This search covers 9 crystals that contain tungsten. The goal is a density of 6.08 g/cm³ within 0.30 g/cm³, and candidates are calculated one after another using LDA in SIESTA. The mean atomic mass is already known for every candidate and is listed below.

| candidate | structure | mean atomic mass (u) |
|---|---|---|
| TiW2Se6 | R-3 | 99 |
| WMo3S8 | Pm | 61 |
| NbW2MoSe5S3 | Pm | 87 |
| NbW3SeS7 | Pm | 79 |
| TaW3Se6S2 | Pm | 106 |
| Ru3W | Pmmm | 122 |
| WMo3Te8 | P-6m2 | 124 |
| Nb3W5 | Im-3m | 150 |
| ReWSe4 | P-6m2 | 114 |

Among crystals that contain tungsten, a higher mean atomic mass has mostly gone with a higher density in earlier results, and this guides which candidate to try next. We start with WMo3Te8. It gives 8.44 g/cm³. That is above the target, so the next candidate should have a lower mean atomic mass: TiW2Se6, whose mean atomic mass is 99 u. It gives 8.33 g/cm³. To bring the value down toward the target, we try a lower mean atomic mass. NbW3SeS7, at 79 u, gives 7.52 g/cm³. Since the value is too high, the next choice is WMo3S8, whose mean atomic mass of 61 u is lower. It yields 5.89 g/cm³. That meets the requirement, and this crystal is the one the search was after. The search took four runs.